For MgO (rock salt) I look for the isotropic strain at which the volume per atom comes to 8.99 Å³, within 0.04 Å³, using r2SCAN calculations in the unnamed plane-wave code. Runs are possible at -3, -2.5, -2, -1.5, -1, -0.5 and 0 %, and at no other settings.

I begin at −3 %, which gives 8.48 Å³. The current result is too low. I use the fact that a stretched lattice has more volume per atom, so −2.5 % is the natural next step. It gives 8.61 Å³. If the value changed linearly, the target would be reached at about −1.04 %. The closest available setting is −1 %. It gives 9.01 Å³. That is within the tolerance, so I stop here.